## Crystals that contain scandium screened by formation energy

The question was which of 10 crystals that contain scandium had a formation energy of -4.027 eV/atom, within 0.100 eV/atom. It was answered by PBEsol calculations in GPAW, one candidate after another.

Values of the mean nearest-neighbour distance were available from earlier calculations for all candidates. They are collected in the table below.

| candidate | mean nearest-neighbour distance (Å) |
|---|---|
| LaYScTl9 (P3m1) | 3.21 |
| ScFeBi2O6 (R3) | 2.06 |
| YSc2N3 (P-3m1) | 2.28 |
| ScFeGe (P-62m) | 2.54 |
| ScPb2PS6 (Fm-3m) | 2.46 |
| KScGa8 (C2/m) | 2.64 |
| Sc2GeTe2SeS (Imm2) | 2.71 |
| Sc2GeTe4 (Cccm) | 2.88 |
| NaScHfTiO6 (F-43m) | 2.09 |
| LuSc2F9 (Cmmm) | 2.02 |

Among crystals that contain scandium, a larger mean nearest-neighbour distance mostly went with a higher formation energy in earlier results, and the search made use of this.

First, ScFeBi2O6 was calculated, giving -1.811 eV/atom. The result was above the target, and the next candidate was chosen with a smaller mean nearest-neighbour distance. This was LuSc2F9 (2.02 Å), which gave -3.964 eV/atom. With this, the crystal matching -4.027 eV/atom had been found, after two runs.